Question: at which pressure does the density of FeW (Cmmm) reach 14.540 g/cm³, within 0.040 g/cm³? Calculations with PBE in SIESTA answer it. Runs are available only at 0, 5, 10 and 15 GPa.

At 0 GPa, the first run gives 14.237 g/cm³.

Current value: too low. It is known that pressure raises the density. That points to 5 GPa, which gives 14.553 g/cm³.

This is within the tolerance. The search ends.

Exactly 14.540 g/cm³ would lie at about 4.79 GPa, interpolated between runs.